For MgAlGaO4 (R3m), the density depends on the pressure. This search finds the pressure that gives a density of 4.40 g/cm³, within 0.01 g/cm³. The calculations are done with r2SCAN in VASP. Calculations are restricted to the settings 0, 3, 6 and 9 GPa.

The first run is at 0 GPa. It gives 4.27 g/cm³.
The value so far is too low. Since pressure raises the density, the next setting is taken from the side this points to. That setting is 3 GPa. It gives 4.34 g/cm³.
A linear estimate from the last two runs puts the target near 5.6 GPa. The closest setting that can be used is 6 GPa. It gives 4.40 g/cm³.
The target of 4.40 g/cm³ is reached within the tolerance. The search stops after three runs.